## Mean nearest-neighbour distance of CuBiSbCl (P3m1) as a function of pressure

The pressure at which the mean nearest-neighbour distance of CuBiSbCl (P3m1) equals 2.500 Å, to within 0.001 Å, is found by calculations in CP2K 2026.2 with LDA. Runs can be carried out at 0, 0.5, 1 and 2 GPa and at no other setting.

First run: 0 GPa, result 2.527 Å. With the value too high, the next setting is chosen on the side indicated by physics: pressure usually brings the atoms closer together. This gives 0.5 GPa, with the result 2.520 Å. A straight line through the last two runs reaches the target at about 1.93 GPa. The nearest available setting is 2 GPa, which gives 2.500 Å. This meets the target 2.500 Å within the tolerance. The search ends, having taken three runs.